This memo tracks a search over 12 crystals that contain selenium. Target minimum direct gap: 1.720 eV, within 0.060 eV. Runs use PBEsol in FLEUR, one crystal at a time.

The mean atomic mass of each candidate is already known:

| candidate | mean atomic mass (u) |
|---|---|
| CdPbSe2 (P-4m2) | 119 |
| ZrSe2 (P4_2/nmc) | 83 |
| Zn4Te2SeS (Amm2) | 78 |
| Mg3SeS2 (P3m1) | 36 |
| MgCdSeS (P3m1) | 62 |
| Zn3SeS2 (I-4m2) | 57 |
| Sc2SeO2 (I4/mmm) | 40 |
| LuTlSe2 (R-3m) | 134 |
| YInSeS (R3m) | 79 |
| Y2SeO2 (P-3m1) | 58 |
| Mg6TeSeS4 (P3m1) | 40 |
| BaSe2 (I4/mmm) | 98 |

Earlier results on crystals that contain selenium are used here. In that group, the minimum direct gap is mostly smaller where the mean atomic mass is higher.

We start with ZrSe2. Result: 0.457 eV. Too low, so we look for a lower mean atomic mass. Mg3SeS2 has 36 u. It gives 2.728 eV. Linear estimate from the last two results: mean atomic mass near 57 u. Closest remaining candidate: Zn3SeS2, at 57 u. Result: 1.708 eV. That matches the target of 1.720 eV. This is the crystal sought.